**The biaxial strain in the (0001) plane at which Li2AgHF2 (P-3m1) attains a given volume per atom**

The task is to find the biaxial strain in the (0001) plane that brings the volume per atom of Li2AgHF2 (P-3m1) to 9.712 Å³, within 0.020 Å³, with PBEsol calculations in VASP 6.6.1. Runs could be performed at -2.25, -1.5, -0.75 and 0 % and at no other settings.

The initial run at -0.75 % yields 9.818 Å³.

Since stretching a crystal usually gives it more volume and the present value is too high, -1.5 % is the natural next setting. It yields 9.706 Å³.

With this value inside the tolerance, no further runs are needed.